Calculations with PBE, run in VASP 6.6.1, were set up to find the strain along [111] under uniaxial stress at which the density of Co (fcc) reached 8.954 g/cm³, give or take 0.006 g/cm³. Only a fixed set of settings was available for the simulations: -0.75, 0, +0.75 and +1.5 %.

A first calculation at 0 % yielded 8.990 g/cm³. With the current value too high, the search drew on a basic fact: stretching a crystal usually lowers its density. Following it, the next run was made at +0.75 % and gave 8.953 g/cm³. That was close enough to 8.954 g/cm³, and the search ended after two runs. Between the runs, the precise target of 8.954 g/cm³ corresponded to roughly +0.730 %.